# Controlling the density of Ga2O3 (C2/m) with the pressure

Runs with GFN1-xTB in tblite were used to locate the pressure at which the density of Ga2O3 (C2/m) equals 5.633 g/cm³ to within 0.010 g/cm³. The set of possible settings is fixed: 0, 1.5, 3 and 6 GPa.

The first run, at 0 GPa, gives 5.567 g/cm³.

So far the value is too low. The next setting follows from the fact that pressure raises the density, which points to 1.5 GPa. Its result is 5.636 g/cm³.

That meets the target within the tolerance, and the search ends there.

An interpolation between the runs puts the exact value of 5.633 g/cm³ at roughly 1.43 GPa.